We searched for the biaxial strain in the (0001) plane that brought the mean nearest-neighbour distance of GeBiSbSe4 (R3m) to 2.7606 Å, to within 0.0008 Å, using LDA calculations in VASP 6.6.1. Only a fixed set of settings was available for the simulations: -0.75, 0, +0.75 and +1.5 %.

Starting at 0 %, the calculation returned 2.7498 Å. With the current value too low, the search drew on a basic fact: stretching a crystal usually moves its atoms apart. Following it, the next run was made at +0.75 % and gave 2.7556 Å.

A linear estimate from the last two runs put the target near +1.40 %, so the run was made at +1.5 %, the closest setting available. It gave 2.7601 Å. That was close enough to 2.7606 Å, and the search ended after three runs.